### Choosing the pressure for MgZnO2 (R3m) to reach a set minimum direct gap

The target is a minimum direct gap of 1.457 eV for MgZnO2 (R3m), to within 0.005 eV. Runs with PBEsol in VASP at different values of the pressure are used to locate it. The available settings for this search are 0, 2, 4, 6 and 8 GPa, so the answer has to be taken from these alone.

The first run, at 0 GPa, gives 1.398 eV. Since the value from the first run is too low and that run already used the end of the range, every remaining candidate lies on one side. The next candidate, 4 GPa, gives 1.454 eV. This lies within the tolerance, which completes the search.